The question addressed here is what biaxial strain in the (001) plane gives ReMoO6 (P4/mmm) a mean nearest-neighbour distance of 1.910 Å, within 0.001 Å. It is answered by a sequence of PET-OMat-S calculations in UPET. Calculations are available only at the following settings: 0, +0.8, +1.6 and +2.4 %.

The initial setting is 0 %, and the corresponding result is 1.892 Å.

So far the result is too low. It is known that stretching a crystal usually moves its atoms apart. The search therefore moves to +0.8 %, which yields 1.901 Å.

From the last two runs, a linear estimate puts the target at about +1.60 %. Of the settings available, +1.6 % lies closest, and there the result is 1.910 Å.

This value meets the target of 1.910 Å within the tolerance, which concludes the search.